The task is to find the share of Sn replaced by Ge that brings the volume per atom of MgZnSn2O6 (R3) to 10.794 Å³, within 0.070 Å³. Each run is a calculation with PBE in VASP 6.6.1. Runs are possible at 0, 25, 50, 75 and 100 %, and at no other setting.

We begin at 0 %. The result is 11.821 Å³.

The value from the first run is too high. That run used the outermost setting, so nothing lies further in that direction. We therefore turn to 50 %, and obtain 10.951 Å³.

The step was in the right direction but too small. The next setting is 100 %. There the value is 10.215 Å³.

The results at 50 % and 100 % bracket the target. We choose 75 %, which lies between them. The value is 10.593 Å³.

No available setting meets the target. The results for 50 % and 75 % enclose 10.794 Å³, yet both fall outside the tolerance. Of these, 50 % comes nearest, with 10.951 Å³. Linear interpolation places the target at about 61 %.

The runs described so far are gathered in the table below, in their original order.

| share replaced (%) | volume per atom (Å³) |
|---|---|
| 0 | 11.821 |
| 50 | 10.951 |
| 100 | 10.215 |
| 75 | 10.593 |